The aim here is to identify, among 9 crystals that contain tin, a crystal whose band gap equals 1.09 eV within 0.08 eV. Candidates are calculated one after another with PBE+D3(BJ) in GPAW 26.7.0. The crystal structures had been relaxed beforehand with PBE.

For each candidate, the mean atomic mass is already available and is listed below.

| candidate | structure | mean atomic mass (u) |
|---|---|---|
| Si3GeSnC3 | Pmm2 | 38.95 |
| GeSn4Pb3 | Pm | 146.13 |
| Sn2TeS3 | Ima2 | 76.87 |
| SnSiO4 | C2 | 35.13 |
| Ga3Sn | Cm | 81.97 |
| SnO2 | C222_1 | 50.24 |
| Si3GeSn4 | Pm | 78.97 |
| Sn2CO6 | C222 | 38.38 |
| ZnSnAsP | I2_12_12_1 | 72.50 |

For crystals that contain tin, earlier results suggest that a higher mean atomic mass usually accompanies a smaller band gap, and the candidates are chosen with this in mind. The first candidate is Ga3Sn, for which the band gap comes out as 0.00 eV. Since the value falls short of the target, the next candidate should have a lower mean atomic mass. The choice falls on SnO2 (C222_1) (50.24 u), which gives 2.06 eV. A linear estimate from the last two results suggests a mean atomic mass of roughly 65.18 u. Among the candidates left, ZnSnAsP (72.50 u) is nearest, and its calculation yields 0.17 eV. The search concluded without a result after three runs. Taken together with the guiding criterion, the computed values indicate a mean atomic mass between 50.24 u and 72.50 u for the sought crystal, but no untried candidate lies within that range. Of the crystals studied, ZnSnAsP came nearest, with 0.17 eV.